The question is which shear strain between [001] and [110] brings the mean nearest-neighbour distance of TiCoAs (half-Heusler) to 2.357 Å, within 0.002 Å. It is answered with PBEsol in VASP. The data set covers 0, +1.5, +3 and +4.5 % and no other settings.

First run: at 0 %, 2.398 Å. At the end setting of the first run, the value was too high. So the search can only move one way. +1.5 % comes next, with a result of 2.384 Å. A linear estimate from the last two runs gives about +4.4 %. We run at the nearest setting, +4.5 %, and get 2.357 Å. This is within the tolerance. The search ends here.

Each run described above appears in the table below, in order.

| strain (%) | mean nearest-neighbour distance (Å) |
|---|---|
| 0 | 2.398 |
| 1.5 | 2.384 |
| 4.5 | 2.357 |